This section identifies which of 10 films with (101) faces that contain oxygen reaches an ionisation energy of 6.8 eV to within 0.1 eV. Each candidate is calculated in turn with PBEsol in GPAW.

Earlier calculations give the band gap for every candidate, as listed in the following table.

```
candidate      crystal structure                     film  band gap (eV)
Bi2SO2(101)               I4/mmm                    3.6 Å           1.76
Bi2SeO2(101)              I4/mmm                    7.4 Å           1.69
ZrO2(101)               P4_2/nmc                   11.8 Å           3.61
Zr5Se2O8(101)                  –  15 Å, Se at the surface           1.25
Hf3Se2O4(101)                  –   9 Å, Se at the surface           1.31
BiAsTeO2(101)                  –   8 Å, As at the surface           0.74
HfO2(101)                      –    9 Å, O at the surface           4.18
BeO(101)                P4_2/mnm                   11.6 Å           6.02
Bi2TeO2(101)              I4/mmm                    7.6 Å           0.95
TiO2(101)               I4_1/amd                   14.0 Å           2.37
```

The choice of candidates follows a trend from earlier results for films with (101) faces that contain oxygen: a larger band gap mostly comes with a higher ionisation energy.

For Zr5Se2O8(101), the first candidate, the ionisation energy comes out as 6.0 eV. Being below the target, the result calls for a larger band gap. The next candidate, Bi2SO2(101) at 1.76 eV, gives 4.9 eV. The result for Bi2SO2(101) moved away from the target, against the rule of thumb, so the band gap is not the only factor. The search continues. To raise the result, we select HfO2(101), with a larger band gap of 4.18 eV. Its value is 6.8 eV. This matches the target of 6.8 eV, so the search ends with this crystal.